For C (diamond), we searched for the thickness of a hydrogen-capped film with (110) faces that brings the minimum direct gap to 2.15 eV, allowing a deviation of 0.02 eV, using PBEsol as implemented in VASP 6.6.1. We used structures that had previously been relaxed with PBE. Runs are available at 5.1, 8.8, 12.6 and 16.4 Å and at no other settings.

Beginning at 12.6 Å, we find 2.10 eV. This is too low, and a single run does not tell us which way to go, so we made a second run at 8.8 Å. It gives 2.15 eV. That result lies within the tolerance, and no further runs were needed. The search took two runs in total.